## Search over biaxial strain in the (001) plane for the mean nearest-neighbour distance of PaIr3 (Cu3Au type)

The aim was a mean nearest-neighbour distance of 2.8070 Å for PaIr3 (Cu3Au type), with a tolerance of 0.0040 Å, reached by varying the biaxial strain in the (001) plane. All runs were done in the unnamed plane-wave code at the r2SCAN+SOC level. Runs were available for -2.4, -1.2, 0, +1.2 and +2.4 %, and only for these.

At 0 %, the starting point, the result was 2.8735 Å. The value so far was too high. Because stretching a crystal usually moves its atoms apart, the next run used -1.2 %, which gave 2.8390 Å. The straight line through the last two points crossed the target at about -2.3 %. At -2.4 %, the nearest setting, the result was 2.8046 Å. With this the target of 2.8070 Å was met within the tolerance, and the search stopped.